This search seeks the biaxial strain in the (11-20) plane for which Si (P6_3/mmc) has a volume per atom of 19.81 Å³, with a tolerance of 0.05 Å³. Each run is an r2SCAN calculation performed in the unnamed plane-wave code. Calculations are available only at the following settings: -3.6, -2.4, -1.2 and 0 %.

A first calculation is made at 0 % and returns 20.16 Å³. So far the value is too high. It is known that stretching a crystal usually gives it more volume. The search therefore moves to −2.4 %, and the result is 19.44 Å³.

According to a linear estimate based on the last two runs, the target should be met at about −1.2 %. At −1.2 %, the nearest setting that can be used, the result is 19.80 Å³. The result lies within the tolerance, so the search is concluded.